Search over strain along [111] under uniaxial stress for a target volume per atom of AlAs (zinc blende)

This search looks for the strain along [111] under uniaxial stress that gives AlAs (zinc blende) a volume per atom of 21.51 Å³ ± 0.02 Å³. The runs are made with GFN1-xTB in tblite. Runs are possible only at -3, -2, -1 and 0 %.

A first calculation at 0 % yields 21.71 Å³.

So far the value is too high. It is known that stretching a crystal usually gives it more volume. This points to -1 % as the next setting. The result is 21.60 Å³.

Joined by a straight line, the last two runs reach the target at about -1.8 %. So the next run is at -2 %, the nearest setting available. It gives 21.50 Å³.

The result is close enough to the target. No further runs are needed.